For CoPd (Cmmm), the goal is a transverse strain of 0.4 % within 0.1 %, and PBEsol calculations in VASP 6.6.1 are used to find the strain along [001] under uniaxial stress that achieves it. Because the runs could be performed only at -2, -1, +1 and +2 %, the search for the wanted value is restricted to these settings.

A first calculation at +1 % gives −0.4 %.

The value so far was too low. Because a crystal that is stretched in one direction usually shrinks across it, the next run used −1 %, which gave 0.4 %. That is close enough to the target of 0.4 %, and the search is complete after two runs.